I wanted to find which of 14 crystals of three elements has a Debye temperature of 586.06 K, within 20.00 K, calculating the Debye temperature for one candidate at a time with r2SCAN+D3(BJ) in the unnamed plane-wave code. Below, each candidate is shown with its mean atomic mass, known in advance.

```
candidate	structure	mean atomic mass (u)
NaNbO3	R-3	33
KNa2Cl3	Immm	32
ZnSiN2	P-6m2	30
Na7LiSe4	P-43m	40
Al2AsP	R3m	40
Sc4C3N	Pm-3m	29
Sc2AlN3	Immm	26
InAgS2	I-42d	72
ZrGeO4	Cmmm	38
InAgSe2	I-42d	95
Sc3In2N5	I4/mmm	43
Sc2GaN3	Immm	34
Na3Li5Se4	P-43m	35
HfGeO4	Cmmm	53
```

I guide the choice by a trend seen in earlier results for crystals of three elements: those with a higher mean atomic mass mostly have a lower Debye temperature.

My first calculation was for Sc4C3N. It gave 707.92 K. The result is above the target. Next came Na7LiSe4, with a higher mean atomic mass of 40 u, which gave 280.30 K. From a straight line through the last two results, the target lies at a mean atomic mass of about 32 u. The run for KNa2Cl3, the nearest remaining candidate at 32 u, gave 292.16 K. The result is below the target. Next came ZnSiN2, with a lower mean atomic mass of 30 u, which gave 603.82 K. With this result inside the tolerance, I have found the crystal, after four runs.